## Search among crystals of space group Pm-3m that contain germanium for a given bulk modulus

Target: a bulk modulus of 90.36 GPa, within 5.00 GPa. Candidates: 10 crystals of space group Pm-3m that contain germanium. Method: PBE in GPAW 26.7.0, one candidate at a time.

Below is the volume per atom for each candidate. These values come from earlier calculations.

```
candidate,volume per atom (Å³)
Ge4Te3S,25.4
Ge4TeS3,22.0
Si3GeC4,9.0
SiGe3C4,10.0
GePb3Se4,28.3
Sc3GaGe,25.2
Sc3AlGe,25.2
ScGe4Sn3,23.8
Ge,19.9
Ge3PbSe4,24.7
```

The search relies on a rule for crystals of space group Pm-3m that contain germanium. From earlier results, those with a larger volume per atom mostly show a lower bulk modulus.

The first candidate is Sc3GaGe. Its bulk modulus comes out as 57.81 GPa. The result is below the target. Next is Ge4TeS3, whose volume per atom is smaller, at 22.0 Å³. It gives 58.20 GPa. Below the target, so we move to a smaller volume per atom. Ge has 19.9 Å³ and gives 69.73 GPa. This falls short. The next candidate, SiGe3C4, has a smaller volume per atom of 10.0 Å³. Its result is 187.21 GPa. After four runs, the search stopped without a hit. The expected range for the volume per atom is 10.0 Å³ to 19.9 Å³. This follows from the results and the rule used to pick candidates. No untried candidate is inside this range. The best result was 69.73 GPa, for Ge.